We want to find, among 15 crystals that contain sulfur, one whose volume per atom is 27.398 Å³ to within 0.600 Å³. Each candidate is calculated in turn with LAK in VASP. Each candidate's mean atomic mass is known in advance, as shown in the following table.

| candidate | mean atomic mass (u) |
|---|---|
| Be4SeS3 (P-43m) | 26.4 |
| CuSiAsS (R3m) | 49.7 |
| GeSb2S4 (R-3m) | 63.5 |
| ZnHg3Se2S2 (P3m1) | 111.2 |
| InAgSeS (I2_12_12_1) | 83.4 |
| MgCdS2 (R-3m) | 50.2 |
| Li5PS4Cl2 (Amm2) | 22.1 |
| Sr4Se3S (Pm-3m) | 77.4 |
| Cs2CdSeSO6 (R3m) | 53.2 |
| Be3CdSeS3 (Amm2) | 39.3 |
| MgPbS2 (P4/mmm) | 73.9 |
| AgBS2 (I-42d) | 45.7 |
| Zr6FeTeS (P-6) | 84.8 |
| NaLiSO (P3m1) | 19.5 |
| Pb2TeS (P4/mmm) | 143.5 |

The choice is guided by a pattern seen in earlier results for crystals that contain sulfur: a higher mean atomic mass mostly comes with a larger volume per atom. The search begins with Pb2TeS, at 33.039 Å³. Because the result is too high, we choose ZnHg3Se2S2 next, whose mean atomic mass of 111.2 u is lower. Its value is 27.524 Å³. This crystal meets the tolerance, and the search closes after two runs.